At what pressure does the effective electron mass of TaPb2BiO6 (Pmm2) reach 0.512 mₑ, to within 0.005 mₑ? This is answered with a series of rev-vdW-DF2 calculations in VASP. No intermediate settings are available, as runs are limited to 0, 1.5, 3 and 6 GPa.

At 0 GPa, the initial run yields 0.544 mₑ. The first run used a setting at the end of the available range, and its result was too high. Only settings on one side therefore remain, and the next to try is 3 GPa, which gives 0.496 mₑ.

Drawing a straight line through the two most recent points suggests about 2.0 GPa. The closest setting that can be used is 1.5 GPa, yielding 0.509 mₑ. With this value inside the tolerance, the workflow finishes.